Calculations with r2SCAN in VASP are used to find out at which biaxial strain in the (110) plane the mean nearest-neighbour distance of Si (diamond) equals 2.356 Å, within 0.003 Å. Only the following settings are available for runs: -3, -1.5, 0, +1.5 and +3 %.

At -1.5 %, the starting point, the result is 2.330 Å.
Our current result is too low. We know that stretching a crystal usually moves its atoms apart, and this tells us to move to 0 %. There the value is 2.356 Å.
This result is close enough to the target of 2.356 Å, and we stop here after two runs.